Which of the 14 crystals of four elements reaches a mean nearest-neighbour distance of 2.061 Å, within 0.030 Å? The candidates are calculated in turn with MACE-MPA-0, using MACE. The table below lists the candidates together with their mean atomic mass, which is already known.

| candidate | structure | mean atomic mass (u) |
|---|---|---|
| MgCu2SiSe4 | P-3m1 | 61.9 |
| HfZn2SiO6 | R3 | 43.3 |
| Mg2ScTaO6 | Fm-3m | 37.1 |
| ZrTaIr2Si2 | Pmn2_1 | 118.8 |
| ZrHfSiC | P4/mmm | 77.5 |
| AlGa2BN4 | Cm | 29.2 |
| Ba2Ga2HgO6 | R-3m | 64.6 |
| HfRuPb2O6 | I4mm | 79.0 |
| AlGa2BP4 | Pm | 37.6 |
| ZrHf2NbO8 | P2 | 55.8 |
| GaInBi2Se6 | P-6m2 | 107.6 |
| ZnCd2SnO4 | Pmm2 | 59.1 |
| AlGaFe2Co4 | P4/nmm | 55.5 |
| La2TiNiS6 | Fm-3m | 57.7 |

Since earlier results for crystals of four elements show that a higher mean atomic mass mostly comes with a larger mean nearest-neighbour distance, the candidates are chosen with this in mind.

Starting with ZnCd2SnO4, the mean nearest-neighbour distance is found to be 2.097 Å. Since the value lies above the target, ZrHf2NbO8 follows, with its lower mean atomic mass of 55.8 u. It yields 2.070 Å. This crystal is therefore the one that was sought, and the search ends here.